**Finding the pressure at which Al2GaInSb4 (Pmm2) reaches a wanted maximum zone-centre phonon frequency without LO shift**

For Al2GaInSb4 (Pmm2), we ask which pressure gives a maximum zone-centre phonon frequency without LO shift of 327.56 cm⁻¹, with a tolerance of 1.00 cm⁻¹, and answer it with PBEsol runs in VASP. Runs can be performed at 0, 1, 2, 3 and 4 GPa, but not at any intermediate setting.

At 0 GPa, the first result is 315.73 cm⁻¹. A value that is too low at an end setting leaves only one direction open. Moving that way, we try 1 GPa next and find 322.06 cm⁻¹. A straight line through the last two runs reaches the target at about 1.9 GPa. The nearest available setting, 2 GPa, gives 327.93 cm⁻¹. This matches the target of 327.56 cm⁻¹ within the tolerance, so the search ends.